Using PBE in Quantum ESPRESSO, runs at several settings of share of Si replaced by Zr are made until the mean nearest-neighbour distance of SiC (wurtzite) lies within 0.0020 Å of 1.8992 Å. Only the following settings are available: 0, 12.5, 50, 75 and 100 %.

Run one is made at 100 % and gives 2.2449 Å. At the outermost setting the value was already too high. The remaining settings therefore all lie on one side, and 50 % comes next, giving 1.9604 Å. Further in the same direction, at 12.5 %, the result is 1.9043 Å. Since the last step helped but fell short, 0 % comes next. It gives 1.8923 Å. Conclusion: no setting meets the target. 0 % and 12.5 % are neighbours, and the target of 1.8992 Å falls between their results without either coming within the tolerance. Closest is 12.5 % at 1.9043 Å, and linear interpolation puts the target near 7 %.